# Searching crystals that contain arsenic for a target longitudinal speed of sound

The goal is a longitudinal speed of sound of 2.1 km/s, within 0.1 km/s, among 11 crystals that contain arsenic. Each candidate is calculated in turn, using LDA in CP2K.

Known values of mean atomic mass for all candidates:

| candidate | mean atomic mass (u) |
|---|---|
| In4As3P (P-43m) | 89.4 |
| Al2InSbAs2 (P3m1) | 73.4 |
| Al6SbAs4P (C222) | 51.2 |
| Al5As2P3 (I-4m2) | 37.8 |
| Ga4Sb2AsP (I-4) | 78.5 |
| Al3GaBiAs3 (R3m) | 73.1 |
| AsI3 (P-31m) | 113.9 |
| Al3AsP2 (Imm2) | 36.3 |
| AlGaInAs3 (P3m1) | 72.7 |
| Ca3AsCl3 (Pm-3m) | 43.1 |
| Cd2AsP3 (C2) | 65.4 |

For crystals that contain arsenic, earlier results mostly pair a higher mean atomic mass with a lower longitudinal speed of sound. Candidates are picked with this in mind. We start with In4As3P, which gives 4.3 km/s. The value lies above the target. Next is AsI3, whose mean atomic mass of 113.9 u is higher, and it gives 2.1 km/s. The search is therefore over: this crystal meets 2.1 km/s.